Search for the biaxial strain in the (001) plane that brings the strain normal to the plane of Al5GaN6 (Cm) to -1.4 %, within 0.1 %. The values are calculated with PBE in VASP. Only the following settings are available: -2, -1, +1 and +2 %.

Start at -2 %. Result: 1.3 %.
Because a crystal that is stretched in a plane usually gets thinner across it and the current value is too high, the next setting to try is -1 %. This yields 0.7 %.
From the last two runs, a straight line puts the target at about +2.5 %. At +2 % the value is -1.4 %.
The target was -1.4 %. This result is within the tolerance, so the search ends.